# Adjusting the strain along [010] under uniaxial stress to set the density of TaMo5N6 (C2/m)

Calculations with PBEsol in VASP were made to find at which strain along [010] under uniaxial stress the density of TaMo5N6 (C2/m) would come to 10.307 g/cm³, with a tolerance of 0.010 g/cm³. Only the settings -2.4, -1.2, 0, +1.2 and +2.4 % were open to calculation.

Starting at 0 %, the calculation gave 10.365 g/cm³. Because stretching a crystal usually lowers its density, and the value up to this point was too high, +1.2 % was taken as the next setting. It yielded 10.307 g/cm³. This lay within the tolerance of the target, and the search ended there after two runs.